# Searching crystals that contain carbon for a wanted mean nearest-neighbour distance

This entry follows a search among 11 crystals that contain carbon for a mean nearest-neighbour distance of 2.209 Å, to within 0.010 Å. Each candidate was calculated in turn with optB88-vdW in CP2K 2026.2.

The mean atomic mass of every candidate is already known and is listed below.

```
candidate,structure,mean atomic mass (u)
CaCO3,R-3c,20.02
Nb2Si2C3,I4/mmm,39.72
PtSiSnC,R3m,88.47
TiMoC2,R-3m,41.96
NbCrAlC,P-6m2,45.97
TaNb2C3,Immm,67.13
Zn2Sn2C3,R3m,57.74
Ta2NbMoC4,R3m,74.85
TaGeSnC,Pmm2,96.08
HfTa2CN2,P3m1,96.74
WSiC2,R3m,58.99
```

Within crystals that contain carbon, the mean atomic mass and the mean nearest-neighbour distance have mostly risen together in earlier results: a higher mean atomic mass, a larger mean nearest-neighbour distance. That helps decide where to look. First in line is PtSiSnC. Its mean nearest-neighbour distance is 2.125 Å. The value falls short, which points to a crystal with a higher mean atomic mass. Next is HfTa2CN2 (96.74 u), giving 2.213 Å. That matches the target of 2.209 Å, and the search ends with this crystal.